Which of 14 crystals of space group P3m1 has a Fermi velocity of 1.9 ×10⁵ m/s, to within 0.2 ×10⁵ m/s, is determined by calculating one candidate after another with PBEsol in FLEUR. The structures used here were obtained from a previous relaxation with PBE. The candidates are listed below together with their mean atomic masses, which are known in advance.

| candidate | mean atomic mass (u) |
|---|---|
| AlCuPt | 95.20 |
| MoSiC2 | 37.01 |
| EuSnN2 | 74.67 |
| AlPtIr | 138.09 |
| InNiAuSn | 122.30 |
| In2CuSn | 102.97 |
| HfVC | 80.48 |
| Nb2CN | 52.96 |
| InCuO2 | 52.59 |
| SiGe2Pb | 95.14 |
| TiAlIr | 89.02 |
| TiMoCN | 42.46 |
| TaVC | 81.30 |
| NbVC | 51.95 |

Candidates were chosen with reference to earlier results for crystals of space group P3m1, which show that a higher mean atomic mass mostly goes with a higher Fermi velocity. The search is started with SiGe2Pb, which gives 4.3 ×10⁵ m/s. Since the value is too high, the search moves to a lower mean atomic mass. For EuSnN2, with 74.67 u, 0.9 ×10⁵ m/s is obtained. A linear estimate from the two most recent results points to a mean atomic mass of about 80.69 u. The nearest remaining candidate is HfVC, with 80.48 u, for which 2.1 ×10⁵ m/s is obtained. This crystal is thus the one sought, and no further candidates were calculated. In total, three runs were made.